Here the biaxial strain in the (001) plane serves as the setting to be tuned. The goal is a density of 7.42 g/cm³ for PbS (rock salt), within 0.01 g/cm³, as calculated with PET-OMat-S in UPET. The available runs cover the settings -1, -0.5, 0, +0.5 and +1 %. No other setting can be run.

At 0 %, the result is 7.34 g/cm³. It is known that stretching a crystal usually lowers its density. With the current value too low, this fixes the side on which the next setting lies. The run at -0.5 % gave 7.41 g/cm³. With this result, the target of 7.42 g/cm³ is met within the tolerance. The search is complete.